At what pressure does the density of Nb2Pb4O9 (P-3m1) come to 8.230 g/cm³, within 0.030 g/cm³? To answer this, we carried out r2SCAN calculations with VASP. Only the settings 0, 2, 4 and 8 GPa are accessible in these calculations.

Starting at 0 GPa, we obtain 8.049 g/cm³. At this point the value is too low. It is known that pressure raises the density. Following this, we chose 4 GPa, which gives 8.390 g/cm³. A straight line through the last two runs reaches the target at about 2.1 GPa. The nearest available setting is 2 GPa, which gives 8.226 g/cm³. That result lies within the tolerance, so the search stops after three runs.